# The maximum atomic spin moment of crystals that contain iron and the search for a wanted value

Which of 16 crystals that contain iron has a maximum atomic spin moment of 3.869 μB, within 0.040 μB? To answer this, r2SCAN+rVV10 calculations are run in VASP 6.6.1 on one candidate after another. Earlier calculations provide the mean nearest-neighbour distance of each candidate, and the table below summarises them.

```
candidate,structure,mean nearest-neighbour distance (Å)
BiFeO3,R3m,1.97
FePS3,C2/m,2.11
FeNi3,Cu3Au type,2.48
FeH2O2,P-3m1,1.20
BiFeO3,R3c,2.02
Ga2Fe2Se5,P-3m1,2.45
FeNi,WC type,2.49
Ga2Fe2Te5,P-3m1,2.66
La2FeBiO6,R-3,2.13
FeNi2Pt,Pmmm,2.51
FePt,P4/mmm,2.66
Fe3Pd,Cu3Au type,2.63
FeCl2,CdI2 type,2.45
VFeO3,R3c,1.94
FeCo,CsCl type,2.45
FeNi,CsCl type,2.45
```

Earlier results for crystals that contain iron indicate that a larger mean nearest-neighbour distance mostly goes together with a smaller maximum atomic spin moment. The choice of candidates was based on this. The first candidate is Fe3Pd, and its maximum atomic spin moment comes out as 3.025 μB. The value falls short of the target, and the search therefore moves to a smaller mean nearest-neighbour distance. For VFeO3, with a mean nearest-neighbour distance of 1.94 Å, the result is 3.878 μB. The result agrees with the target of 3.869 μB within the tolerance, and the search among the crystals ends here.